Among 8 crystals that contain gold, I look for one with a density of 10.0 g/cm³, within 0.3 g/cm³, calculating one candidate at a time with LDA in VASP. Each candidate's mean atomic mass, already known beforehand, is in the table below.

| candidate | structure | mean atomic mass (u) |
|---|---|---|
| Mg2Cu3Au | R-3m | 72.70 |
| InAuPd2 | Heusler | 131.16 |
| GaAuSeS | P3m1 | 94.43 |
| In3Au | P4_2/mnm | 135.36 |
| Au2SnPbO4 | P-3m1 | 97.98 |
| TiZnAu6 | P4/mmm | 161.88 |
| Fe3Au5 | P2/m | 144.05 |
| ZnAu | R-3m | 131.18 |

For crystals that contain gold, earlier results show the mean atomic mass and the density mostly rising together. I use this to pick the next candidate.

Mg2Cu3Au goes first, at 8.3 g/cm³. The result falls short, so a crystal with a higher mean atomic mass comes next. For GaAuSeS (94.43 u) I get 6.9 g/cm³. GaAuSeS goes the wrong way, contrary to the rule of thumb. The mean atomic mass alone does not decide the result. Since the result lies below the target, I pick InAuPd2, whose mean atomic mass is higher at 131.16 u. It gives 13.7 g/cm³. That is too high, so I take a crystal with a lower mean atomic mass next: Au2SnPbO4, whose mean atomic mass is 97.98 u. It gives 10.0 g/cm³. That is within the tolerance, so this is the crystal the search was for.